Which of 13 crystals of space group Im-3m has a heat capacity at 300 K of 24.7 J/(K·mol of atoms), to within 0.1 J/(K·mol of atoms), is determined by calculating one candidate after another with PBEsol in VASP. The following table lists the mean nearest-neighbour distance of the candidates as determined in earlier calculations.

```
candidate  mean nearest-neighbour distance (Å)
Ti4BeRu3                                 2.620
ZnAl3Rh4                                 2.573
Mg4AgAu3                                 2.822
Mg4AuRh3                                 2.697
Sc3TiRu4                                 2.714
Zn3AlRh4                                 2.575
Ti4FeRe3                                 2.642
Al4Ni3Rh                                 2.511
Al4NiOs3                                 2.573
Al4RhIr3                                 2.586
Al4Ni3Os                                 2.516
Al4Ni3Pt                                 2.532
Sc4Cu3Ag                                 2.825
```

For crystals of space group Im-3m, a larger mean nearest-neighbour distance has been found in earlier results to go mostly with a higher heat capacity at 300 K, and the selection was guided accordingly. For Zn3AlRh4, the first candidate, the heat capacity at 300 K is calculated to be 23.9 J/(K·mol of atoms). This result is too low, so a crystal with a larger mean nearest-neighbour distance is taken next: Mg4AuRh3, with a mean nearest-neighbour distance of 2.697 Å. It gives 23.5 J/(K·mol of atoms). Contrary to the expected trend, the value for Mg4AuRh3 lies further from the target. This shows that the mean nearest-neighbour distance is not the only relevant factor, and further candidates are calculated. A crystal with a larger mean nearest-neighbour distance is required because the result lies below the target. Sc4Cu3Ag, with a mean nearest-neighbour distance of 2.825 Å, is calculated next and gives 25.0 J/(K·mol of atoms). A straight line through the last two results places the target at a mean nearest-neighbour distance of about 2.799 Å. Of the remaining candidates, Mg4AgAu3 (2.822 Å) comes closest and gives 24.7 J/(K·mol of atoms). This is within the tolerance of the target, 24.7 J/(K·mol of atoms), and this crystal is therefore identified as the one sought. The search ended after four runs.